One candidate at a time, the minimum direct gap of 11 crystals that contain tellurium is calculated with r2SCAN+D3(BJ)-ATM in the unnamed plane-wave code until one lies within 0.1 eV of 1.9 eV. Earlier calculations give the formation energy of each candidate, as listed below.

| candidate | formation energy (eV/atom) |
|---|---|
| Sc6TeO12 (R-3) | -3.384 |
| Cd4TeSe3 (P3m1) | -0.676 |
| Te2H16C11 (P-1) | -0.041 |
| InCuTe2 (I-42d) | -0.344 |
| LiTaTeO6 (Imma) | -2.006 |
| Bi2Sb2Te3Se3 (Cm) | -0.241 |
| Cd5Te4Se (R3m) | -0.565 |
| GaTe (P6_3/mmc) | -0.421 |
| LiInTe2 (I-42d) | -0.768 |
| Ga2TeSe (R3m) | -0.522 |
| MoTeSe (R3m) | -0.505 |

The choice draws on earlier results for crystals that contain tellurium: those with a higher formation energy mostly show a smaller minimum direct gap.

For LiTaTeO6, the first candidate, the minimum direct gap comes out as 3.7 eV. Since the result is above the target, the next candidate has a higher formation energy. The choice is Cd4TeSe3 (-0.676 eV/atom), which gives 0.6 eV. With the result too low, LiInTe2 is chosen for its lower formation energy of -0.768 eV/atom. It yields 2.0 eV. That value lies close enough to 1.9 eV, and this crystal ends the search after three runs.